Calculations with PET-OMAD-S in UPET, one candidate at a time, look for a linear thermal expansion coefficient at 300 K of 8.90 ×10⁻⁶/K within 1.00 ×10⁻⁶/K among 11 crystals of space group Pm-3m.

From previous calculations, the candidates have the following Debye temperatures:

| candidate | elastic Debye temperature (K) |
|---|---|
| Sc3ZrN4 | 843.49 |
| Sc3TlB | 352.28 |
| Ba3SrF8 | 280.09 |
| Mg8SiSn3 | 322.33 |
| Y4BiAs3 | 290.37 |
| Rb3KCl4 | 184.85 |
| Zr4C3N | 669.89 |
| La4P3Se | 216.80 |
| K8TeSe3 | 178.22 |
| Zr3TaC4 | 617.76 |
| CaPb3Te4 | 174.99 |

In earlier results for crystals of space group Pm-3m, Debye temperatures and linear thermal expansion coefficients at 300 K mostly move in opposite directions: a higher Debye temperature usually means a smaller linear thermal expansion coefficient at 300 K. This guides the choice. The first candidate, La4P3Se, gives 18.70 ×10⁻⁶/K. The value is above the target, so the next candidate has a higher Debye temperature. This is Mg8SiSn3 (322.33 K), which gives 15.55 ×10⁻⁶/K. Linear estimate for Debye temperature: about 545.12 K. Next Zr3TaC4, the nearest remaining at 617.76 K: 6.52 ×10⁻⁶/K. Below the target, so a lower Debye temperature is tried next. Sc3TlB, at 352.28 K, gives 8.93 ×10⁻⁶/K. Match found after four runs: this crystal meets 8.90 ×10⁻⁶/K within tolerance.